Aim: find the strain along [100] under uniaxial stress at which LaF3 (Pnma) has a uniaxial stress of 0.96 GPa, within 0.09 GPa, using PBE in the unnamed code. Runs are possible only at -1, -0.5, +0.5 and +1 %.

First run at -0.5 %: -0.46 GPa. The value so far is too low. Since more stretching needs more tensile stress, the next run uses +0.5 %, which gives 0.46 GPa. Drawing a straight line through the last two results puts the target near +1.04 %. The closest available setting is +1 %, which gives 0.91 GPa. The result is within tolerance, which ends the search after three runs.